Among 15 crystals of space group Pmn2_1, one is sought whose mean nearest-neighbour distance equals 2.6550 Å, to within 0.0300 Å. Candidates are calculated one after another with LDA, using CP2K. The mean atomic mass of each candidate is already known and is listed in the following table.

| candidate | mean atomic mass (u) |
|---|---|
| AlInAsP | 61.9 |
| HgSO4 | 49.4 |
| ZrTiSi2 | 48.8 |
| In2NCl | 69.8 |
| ZrTiSn2 | 94.1 |
| Ga2SbAs | 84.0 |
| Al2NCl | 25.9 |
| GaAlAs2 | 61.6 |
| ZnNiAs2Te2 | 88.2 |
| GaInS2 | 62.2 |
| Ga2NCl | 47.2 |
| Bi2PICl2 | 107.8 |
| AlGaPN | 35.4 |
| Sb4Se3S3 | 82.0 |
| Cd2TeSe | 107.8 |

Earlier results for crystals of space group Pmn2_1 show that those with a higher mean atomic mass mostly have a larger mean nearest-neighbour distance, and this tendency guides the choice of candidates. The first candidate is ZnNiAs2Te2, and its mean nearest-neighbour distance comes out at 2.3741 Å. This result is too low, so a crystal with a higher mean atomic mass is taken next: Cd2TeSe, whose mean atomic mass is 107.8 u. It gives 2.6585 Å. Cd2TeSe meets the target with a value of 2.6585 Å. The search required two runs.